# Finding a target formation energy among crystals that contain bismuth

The task: among 9 crystals that contain bismuth, find one with a formation energy of −0.468 eV/atom, within 0.060 eV/atom. Each candidate is calculated in turn with r2SCAN in VASP.

The mean nearest-neighbour distance of every candidate is known from earlier calculations. Here they are.

| candidate | structure | mean nearest-neighbour distance (Å) |
|---|---|---|
| SrBi2Se6 | P-31m | 2.735 |
| NiBiO3 | cubic perovskite | 2.048 |
| Rb2NbBiO6 | Fm-3m | 2.195 |
| NaBiO3 | R-3 | 2.149 |
| Gd2BiN | P4/nmm | 2.521 |
| GaBi | CsCl type | 3.200 |
| AgAu3Bi4O8 | Imm2 | 2.073 |
| AlCu6Bi | Pmm2 | 2.543 |
| Cu3BiS4 | I-42m | 2.321 |

Earlier results for crystals that contain bismuth show a trend. Those with a larger mean nearest-neighbour distance mostly have a higher formation energy. This guides the choice. Candidate one is Gd2BiN. Its calculated formation energy is −1.450 eV/atom. The value is below the target. Next is GaBi, with a larger mean nearest-neighbour distance of 3.200 Å. It gives 0.249 eV/atom. That is too high. So a crystal with a smaller mean nearest-neighbour distance comes next: SrBi2Se6, whose mean nearest-neighbour distance is 2.735 Å. It gives −0.480 eV/atom. This is within the tolerance. It is the crystal we were looking for.